The target is a work function of 2.739 eV, within 0.060 eV, among 12 films that contain indium. Calculations with AM05 in SIESTA 5.4.2 were done for one candidate at a time. Values of the mean nearest-neighbour distance from earlier calculations are available for all the candidates and are listed in the table.

```
candidate            crystal structure                     film  mean nearest-neighbour distance (Å)
Sr5Al3Ga5In2(11-20)                  –  11 Å, In at the surface                                2.839
InP(110)                             –   8 Å, In at the surface                                2.626
GaInP2(110)                          –   8 Å, Ga at the surface                                2.515
InCu2Au2Sn(001)                      –  13 Å, In at the surface                                2.691
InCoCuAu(110)                    F-43m                    4.3 Å                                2.586
Mg3Zn5In2(100)                       –   8 Å, In at the surface                                2.745
InNi2Sb(100)                    Pmn2_1                    7.6 Å                                2.538
AlInP2(110)                          –   8 Å, Al at the surface                                2.489
InCu6Sn(0001)                        –   8 Å, In at the surface                                2.592
InCu2Sb(11-20)                   P-6m2                    8.4 Å                                2.581
Li3In2(10-11)                     R-3m                    7.8 Å                                2.902
InNi2Au2Sn(001)                      –  12 Å, In at the surface                                2.656
```

For films that contain indium, earlier results suggest that a larger mean nearest-neighbour distance usually goes with a smaller work function. This trend helped to decide which candidate to try next.

1. First, Sr5Al3Ga5In2(11-20) was calculated, and the result is 3.407 eV.
2. Since the result is too high, I moved to Li3In2(10-11), whose mean nearest-neighbour distance is larger at 2.902 Å, and this gives 2.777 eV.

With 2.777 eV, Li3In2(10-11) is close enough to 2.739 eV, and the search finished after two runs.